Finding a target ionisation energy among films with (100) faces

Among 10 films with (100) faces, we look for an ionisation energy of 4.80 eV. A deviation of up to 0.10 eV is accepted. Candidates are calculated one by one with LDA, using Quantum ESPRESSO. These calculations start from structures relaxed with PBEsol.

We already know the band gap of every candidate from earlier calculations. Here they are.

| candidate | crystal structure | film | band gap (eV) |
|---|---|---|---|
| Zr3S2O4(100) | – | 8 Å, S at the surface | 1.3 |
| Si4C(100) | I-4m2 | 3.5 Å | 0.2 |
| ZrHfO4(100) | Pmmn | 7.1 Å | 3.5 |
| Hf5S2O8(100) | – | 12 Å, S at the surface | 1.4 |
| Si5Ge(100) | Imm2 | 7.8 Å, H-capped | 1.1 |
| HfO2(100) | – | 12 Å, O at the surface | 4.0 |
| SiGe(100) | C2/m | 12.8 Å, H-capped | 0.8 |
| YTaO4(100) | P2_1 | 15.3 Å | 2.8 |
| IrSbTe(100) | Pca2_1 | 12.8 Å | 0.2 |
| Nb2O5(100) | C2/m | 6.4 Å | 2.0 |

Earlier results for films with (100) faces show that a larger band gap mostly goes with a higher ionisation energy. This guides the choice.

1. The search begins with Hf5S2O8(100), which gives 6.68 eV.
2. Since the result is too high, we choose a crystal with a smaller band gap. This is Si4C(100), at 0.2 eV. Its result is 4.74 eV.

So the search ends with this crystal, close enough to 4.80 eV.